## Finding the wanted minimum direct gap among crystals that contain cadmium

Which of 11 crystals that contain cadmium has a minimum direct gap of 2.350 eV, to within 0.080 eV? I answer it with PW91 in PySCF, one candidate after another. I relaxed the crystal structures beforehand with PBEsol, a different method from the one behind these values. Each candidate's mean atomic mass, already known beforehand, is in the table below.

<table>
<tr><th>candidate</th><th>mean atomic mass (u)</th></tr>
<tr><td>Zn3CdS4 (P3m1)</td><td>54.6</td></tr>
<tr><td>ZnCdSn2O6 (R3)</td><td>51.1</td></tr>
<tr><td>ZnCdSe2 (P3m1)</td><td>83.9</td></tr>
<tr><td>CdAs (Pbca)</td><td>93.7</td></tr>
<tr><td>Cd4Te2SeS (Pm)</td><td>102.0</td></tr>
<tr><td>CdS (zinc blende)</td><td>72.2</td></tr>
<tr><td>CdAs2O6 (P-31m)</td><td>39.8</td></tr>
<tr><td>CdZnS2 (P3m1)</td><td>60.5</td></tr>
<tr><td>ZnCdSi2O6 (R3)</td><td>33.0</td></tr>
<tr><td>CdPbSe2 (R-3m)</td><td>119.4</td></tr>
<tr><td>CdSiCS (P3m1)</td><td>46.1</td></tr>
</table>

Among crystals that contain cadmium, a higher mean atomic mass mostly goes with a smaller minimum direct gap, according to earlier results. That guides which candidate I try.

CdPbSe2 goes first, at 0.688 eV. The value is too low. Next is CdZnS2, with a lower mean atomic mass of 60.5 u, and it gives 1.406 eV. Since the result lies below the target, I pick ZnCdSi2O6, whose mean atomic mass is lower at 33.0 u. It gives 3.208 eV. From the last two results, a straight line gives about 46.1 u for the mean atomic mass. I take CdSiCS (46.1 u), the nearest candidate left, and get 0.881 eV. A straight line through the last two results puts the target at a mean atomic mass of about 37.8 u. Of the crystals left, CdAs2O6 comes nearest (39.8 u), and it gives 2.342 eV. It falls within the tolerance, so this crystal is the one, found after five runs.